## CoSbS (Pmn2_1): solving for the pressure that yields a given lattice parameter a

The question here is at which pressure the lattice parameter a of CoSbS (Pmn2_1) reaches 3.543 Å, within 0.004 Å. We answer it with PBEsol calculations in CP2K. Calculations are possible at 0, 2.5, 5 and 7.5 GPa, and at no other settings.

We start at 0 GPa and get 3.592 Å. So far the value is too high, and pressure usually shortens the lattice parameters. That points to 5 GPa as the next setting, and it gives 3.543 Å. This is within the tolerance of the target, so the search stops here.